I want to find the strain along [010] under uniaxial stress at which Ti2I3Cl3 (Pm) has a volume per atom of 30.16 Å³, within 0.02 Å³. For this I use vdW-DF-cx in SIESTA. Keep in mind that the only settings I am able to compute are 0, +0.75, +1.5 and +2.25 %.

The first run, at +1.5 %, gives 30.29 Å³. So far the result is too high, and I know that stretching a crystal usually gives it more volume. That points me to +0.75 %. It gives 30.16 Å³. The result lies within the tolerance of the target, so I am done after two runs.